The question addressed here is the biaxial strain in the (0001) plane needed for the mean nearest-neighbour distance of Al6P5N (P31m) to reach 2.1925 Å within 0.0020 Å. It is answered by PBEsol calculations run in VASP 6.6.1. Calculations are available only at -1.2, 0, +1.2 and +2.4 %.

The search starts at -1.2 %, where the result is 2.1606 Å. It is known that stretching a crystal usually moves its atoms apart. Given a result that is too low, the search continued with 0 %, which gave 2.1715 Å. A linear estimate from the last two runs places the target near +2.3 %. The closest setting that can be used is +2.4 %, and it yields 2.1938 Å. This lies within the tolerance, and the search ends after three runs.

For reference, the runs described above are listed below in the sequence in which they were made.

| strain (%) | mean nearest-neighbour distance (Å) |
|---|---|
| -1.2 | 2.1606 |
| 0 | 2.1715 |
| 2.4 | 2.1938 |